## Crystals that contain rubidium screened for a target mean nearest-neighbour distance

Here the question is which of 12 crystals that contain rubidium reaches a mean nearest-neighbour distance of 2.8586 Å within 0.0500 Å, answered by calculating one candidate at a time with PET-MAD-S 1.6 in UPET 0.3.1.

Each candidate's mean atomic mass, known before the search, is shown below.

```
candidate            mean atomic mass (u)
RbI3 (I4/mmm)                         117
Rb2LiAu3 (P-3m1)                      128
Rb2CdPbCl6 (P4/mmm)                    70
RbKTiCl6 (F-43m)                       43
Rb2BrCl (P4mm)                         72
CsRbSr2Cl6 (Amm2)                      61
RbInTe2 (I4/mcm)                      114
Rb2GaAuH6 (Fm-3m)                      44
RbKAs2F12 (P-1)                        31
CsRbSCl6 (P4/nmm)                      51
RbYCdN2 (Ima2)                         63
RbAgS (P4/nmm)                         75
```

In earlier results for crystals that contain rubidium, a higher mean atomic mass usually came with a larger mean nearest-neighbour distance. Candidates were selected with this in mind.

To begin, RbAgS is taken, giving a mean nearest-neighbour distance of 2.9264 Å. As the value is above the target, Rb2CdPbCl6 is chosen next for its lower mean atomic mass of 70 u, and it gives 2.8571 Å. This crystal is therefore the one sought, and the search ends here.